Sought is the biaxial strain in its plane at which WMoSe2S2 (single layer) has a film height of 3.433 Å, within 0.004 Å. Calculations with PBE in GPAW are used. Results can be obtained at 0, +0.8, +1.6 and +3.2 % and at no intermediate or additional settings.

At +3.2 %, a value of 3.375 Å is obtained. A result below the target was obtained at the very first setting, which lay at one end of the range. Only one direction was therefore left open, and +1.6 % was run next, giving 3.415 Å. Linear estimation from the last two runs gives about +0.88 %. The run is made at +0.8 %, the closest available, with the result 3.435 Å. This is within the tolerance, and the search ends.